Screening crystals that contain sulfur for a target static permittivity

Here we search for a static permittivity of 7.0, within 0.4, among 10 crystals that contain sulfur. Candidates are calculated one at a time with PBEsol in VASP. From earlier calculations we already know the band gap of every candidate. Here they are:

```
candidate,structure,band gap (eV)
Na8SeS3,Pm-3m,2.30
Ga4SeS3,Pm,1.68
Mg3ZnS4,P-43m,2.86
AlGaCdS4,I-4,2.42
Sc2SO2,P6_3/mmc,1.94
Be3HgSe2S2,P3m1,1.36
NaSrLiGeS4,I-4,2.36
BaCuSF,P4/nmm,1.50
CaPbS2,R-3m,1.61
Na2Be3S4,P-6m2,2.34
```

We pick candidates with one trend in mind. In earlier results for crystals that contain sulfur, a larger band gap mostly came with a lower static permittivity.

1. Starting with AlGaCdS4, we get a static permittivity of 8.9.
2. The result is above the target. We therefore pick a crystal with a larger band gap, Mg3ZnS4 (2.86 eV), and get 7.2.

The result is within the tolerance, and this crystal is the one the search was after.